The biaxial strain in the (111) plane that gives YB6 (Pm-3m) a chosen volume per atom

At which biaxial strain in the (111) plane does the volume per atom of YB6 (Pm-3m) reach 9.77 Å³? A deviation of 0.01 Å³ is allowed. The runs use PBEsol in GPAW. The settings at which a calculation may be performed are restricted to 0, +0.75, +1.5 and +2.25 %.

A first calculation at 0 % gives 9.67 Å³. So far the result was too low. It is known that stretching a crystal usually gives it more volume. That pointed to +1.5 % as the next setting. The run gave 9.77 Å³. The target is 9.77 Å³, and this is within the tolerance. We stop here.